Target density of LiAlO2 (R-3m) and the corresponding biaxial strain in the (11-20) plane

Calculations with PBEsol in Quantum ESPRESSO 7.5 were used to find the biaxial strain in the (11-20) plane at which LiAlO2 (R-3m) attains a density of 3.39 g/cm³, within 0.01 g/cm³. The settings available for the runs are limited to -0.8, 0, +0.8 and +1.6 %.

At +0.8 %, the first calculation yielded 3.35 g/cm³. Because stretching a crystal usually lowers its density, a value that is too low indicates on which side the next setting should lie. Accordingly, −0.8 % was tried, with a result of 3.44 g/cm³. According to a straight line through the two latest results, the target lies at about +0.09 %. At 0 %, the nearest possible setting, 3.39 g/cm³ was obtained. The value agrees with the target of 3.39 g/cm³ within the tolerance, and the search was therefore stopped after three runs.